Selection by density among crystals of space group P-3m1 that contain nitrogen

The density of 10 crystals of space group P-3m1 that contain nitrogen is computed candidate by candidate at the PBE level in VASP until a value of 6.6 g/cm³ within 0.2 g/cm³ is obtained.

The following table gives the mean atomic mass of each candidate, which is known in advance.

<table>
<tr><th>candidate</th><th>mean atomic mass (u)</th></tr>
<tr><td>Mg4Ge3N</td><td>41</td></tr>
<tr><td>GaAlN2</td><td>31</td></tr>
<tr><td>AlGa3N2</td><td>44</td></tr>
<tr><td>Al2B2N</td><td>18</td></tr>
<tr><td>Zr2Zn2N</td><td>65</td></tr>
<tr><td>LuY2N3</td><td>66</td></tr>
<tr><td>TaN</td><td>97</td></tr>
<tr><td>Si4N</td><td>25</td></tr>
<tr><td>Ti2BN3</td><td>25</td></tr>
<tr><td>Mg2SiN2</td><td>21</td></tr>
</table>

In previous results for crystals of space group P-3m1 that contain nitrogen, the mean atomic mass and the density tend to rise together, so a higher mean atomic mass is taken to indicate a higher density when candidates are selected.

Mg2SiN2 is calculated first and gives 3.2 g/cm³.

As the result is too low, LuY2N3 is calculated next, its mean atomic mass of 66 u being higher. It yields 7.6 g/cm³.

A straight line through the last two results places the target at a mean atomic mass of about 56 u. Of the remaining candidates, Zr2Zn2N (65 u) lies closest and gives 6.6 g/cm³.

This result is within the tolerance, so this crystal was identified as the one sought.